HSE06@PBE calculations in GPAW 26.7.0, done one candidate at a time, are used to find which of 15 films with (11-20) faces has an ionisation energy within 0.080 eV of 5.525 eV. The atomic positions and cell shapes had already been relaxed with PBEsol, not with the method used for these calculations.

The following table collects the band gap of the candidates, as obtained in earlier calculations.

```
candidate           crystal structure                   film  band gap (eV)
Al4Ga2Sb3P3(11-20)                  –  9 Å, P at the surface            1.2
GaP(11-20)                   wurtzite                  9.6 Å            2.3
Al2InAs3(11-20)                  P3m1                  6.2 Å            1.0
Al2GaInP4(11-20)                 P3m1                  7.8 Å            2.5
ZnSiN2(11-20)                    R-3m                  8.5 Å            2.6
NaInS2(11-20)                    R-3m                  5.7 Å            2.4
NaBiSeS(11-20)                    R3m                  4.1 Å            2.9
Al2GaN3(11-20)                   P3m1                  4.7 Å            2.7
GaAlAs2(11-20)                   P3m1                 12.0 Å            1.8
MgZnCd2S4(11-20)                 P3m1                 10.0 Å            3.1
MgZn3S4(11-20)                   P3m1                  7.7 Å            4.0
Si2Ge(11-20)                     P3m1        5.9 Å, H-capped            2.2
MgCdTe2(11-20)                   P3m1                  4.6 Å            3.3
SrClF(11-20)                 P6_3/mmc                  6.2 Å            6.2
La2SO2(11-20)                   P-3m1                  8.0 Å            3.8
```

Earlier results for films with (11-20) faces show that those with a larger band gap mostly have a higher ionisation energy, and we use this to guide the choice. The search begins with MgZn3S4(11-20), for which the ionisation energy is 7.054 eV. The value is too high. Al4Ga2Sb3P3(11-20), whose band gap is smaller at 1.2 eV, comes next and gives 5.343 eV. We next take GaAlAs2(11-20), whose band gap of 1.8 eV is closest to the linear estimate of 1.5 eV from the last two results. It gives 5.565 eV. This crystal meets the target within the tolerance, and no further candidates need to be checked.